The question addressed here is which of 11 sheets that contain titanium has a minimum direct gap of 0.747 eV, within 0.040 eV. The minimum direct gap is calculated for one candidate at a time with r2SCAN+D3(BJ) in the unnamed plane-wave code. For each candidate the mean nearest-neighbour distance is known from prior calculations, as set out below.

<table>
<tr><th>candidate</th><th>form</th><th>mean nearest-neighbour distance (Å)</th></tr>
<tr><td>Zr2TiSnN4Cl4</td><td>2 layers</td><td>2.199</td></tr>
<tr><td>TiGeTe6</td><td>2 layers</td><td>2.782</td></tr>
<tr><td>TiSn3SeS7</td><td>single layer</td><td>2.499</td></tr>
<tr><td>ZrTiP2Cl2</td><td>2 layers</td><td>2.482</td></tr>
<tr><td>ZrHf2TiS8</td><td>3 layers</td><td>2.496</td></tr>
<tr><td>TiS3</td><td>single layer</td><td>2.242</td></tr>
<tr><td>Hf2TiSe4S2</td><td>single layer</td><td>2.556</td></tr>
<tr><td>Zr3TiSe8</td><td>2 layers</td><td>2.561</td></tr>
<tr><td>HfTiSe2S2</td><td>3 layers</td><td>2.497</td></tr>
<tr><td>Ti4BrN4Cl3</td><td>single layer</td><td>2.156</td></tr>
<tr><td>TiPBr</td><td>2 layers</td><td>2.493</td></tr>
</table>

For sheets that contain titanium, the minimum direct gap has been found in most cases to decrease as the mean nearest-neighbour distance increases, which informs the selection of the next candidate.

The first calculation concerns Zr2TiSnN4Cl4 and yields a minimum direct gap of 1.752 eV.

Because this value is above the target, the next calculation concerns Zr3TiSe8, whose mean nearest-neighbour distance is larger, at 2.561 Å. It returns 0.762 eV.

With this value the search is complete, as this crystal meets the requirement.